**Screening of crystals that contain aluminium for a target minimum direct gap**

From 10 crystals that contain aluminium, a crystal with a minimum direct gap of 1.7 eV, within 0.1 eV, was sought. Each candidate was calculated individually with HSE06@PBE in GPAW 26.7.0. Prior to these calculations, the structures were relaxed with PBEsol.

The search was guided by the known mean atomic mass of each candidate, given in the table below.

| candidate | mean atomic mass (u) |
|---|---|
| AlGaIn2N4 (Pc) | 47.8 |
| AlGa2In2N5 (Imm2) | 46.6 |
| AlGa2Sb3 (P3m1) | 88.6 |
| CaZrAl2O6 (P4/mmm) | 28.1 |
| YAlS3 (R32) | 42.4 |
| MgHfAl2O6 (P4/mmm) | 35.3 |
| Al2GaIn2As5 (C2) | 72.8 |
| Al2GaBAs4 (P-42m) | 54.3 |
| Al2Os (I4/mmm) | 81.4 |
| Cs2AlInCl6 (Fm-3m) | 62.0 |

Earlier results for crystals that contain aluminium had shown a tendency for those with a higher mean atomic mass to have a smaller minimum direct gap, and the search made use of this.

For AlGaIn2N4, the first crystal calculated, the result was 2.0 eV.

Since the value exceeded the target, the next candidate had a higher mean atomic mass. This was Al2GaBAs4 (54.3 u), which gave 1.7 eV.

The target was reached with Al2GaBAs4, which gave 1.7 eV after two runs in total.